This page tracks a search through 11 films that contain antimony for a band gap of 1.31 eV within 0.06 eV, with each candidate calculated separately in SIESTA at the WC level. We start from the mean nearest-neighbour distance of each candidate, which earlier calculations provide, as shown in the following table.

\begin{tabular}{lrrr}
\hline
candidate & crystal structure & film & mean nearest-neighbour distance (Å) \\
\hline
NaZnSb(100) & P4/nmm & 8.8 Å & 2.8172 \\
Sn2Sb2Se5(010) & Cm & 8.9 Å & 2.7787 \\
AlInSbN(11-20) & P3m1 & 3.9 Å & 2.0835 \\
AlInSbN3(100) & – & 10 Å, Sb at the surface & 1.9840 \\
In2SbAs(11-20) & R3m & 4.5 Å & 2.6718 \\
SrCuSb(11-20) & P6\_3/mmc & 4.5 Å & 2.6986 \\
In5Bi3Sb2(100) & – & 12 Å, Sb at the surface & 3.0792 \\
LuScBiSb(11-20) & R3m & 4.3 Å & 2.8490 \\
La2Sb(100) & I4/mmm & 6.9 Å & 3.2821 \\
Sn2SbCl(11-20) & R-3m & 6.7 Å & 2.9483 \\
CaSb2(010) & P2\_1/m & 10.7 Å & 3.0610 \\
\hline
\end{tabular}

Since earlier results for films that contain antimony show that those with a larger mean nearest-neighbour distance mostly have a smaller band gap, we let the mean nearest-neighbour distance guide which candidate comes next.

1. For Sn2SbCl(11-20), the first candidate, the calculation yields 0.00 eV.
2. Below target. A candidate with a smaller mean nearest-neighbour distance is taken: AlInSbN(11-20), mean nearest-neighbour distance = 2.0835 Å, giving 1.51 eV.
3. Because the result is too high, we choose In2SbAs(11-20) next, whose mean nearest-neighbour distance of 2.6718 Å is larger. Its value is 1.35 eV.

This is the crystal we were looking for, so the search ends here, after three runs.